Finding the strain along [010] under uniaxial stress that gives Si4GeSn3 (P2) a chosen volume per atom

At which strain along [010] under uniaxial stress does the volume per atom of Si4GeSn3 (P2) come to 25.58 Å³, within 0.02 Å³? The following runs with PBEsol in VASP settle this. In this workflow the setting can take the values 0, +1, +2 and +3 % and nothing in between.

The search begins with a run at 0 %, which gives 25.28 Å³. The current value is too low. Since stretching a crystal usually gives it more volume, the next setting has to lie on the side that corrects this, which is +2 %. It gives 25.48 Å³. The linear estimate from the last two runs is about +3.0 %, so the next run is at +3 %, the nearest available setting. It gives 25.59 Å³. Since this is close enough to 25.58 Å³, within the tolerance, no further runs are needed. The search took three runs in total.